Setting the mean nearest-neighbour distance of AgAuPd6Sn4 (P-3m1) through adjustment of the pressure

This section determines, by PET-MAD-S 1.6 calculations in UPET, the pressure that brings the mean nearest-neighbour distance of AgAuPd6Sn4 (P-3m1) to 2.7498 Å with a tolerance of 0.0020 Å. It should be borne in mind that the workflow permits runs at 0, 1.5, 3 and 6 GPa alone.

A first calculation at 3 GPa returns 2.7289 Å. It is known that pressure usually brings the atoms closer together. With the present value too low, the search therefore moves to 0 GPa, which returns 2.7510 Å. This run, at 0 GPa, gives 2.7510 Å, which is close enough to 2.7498 Å. The search took two runs.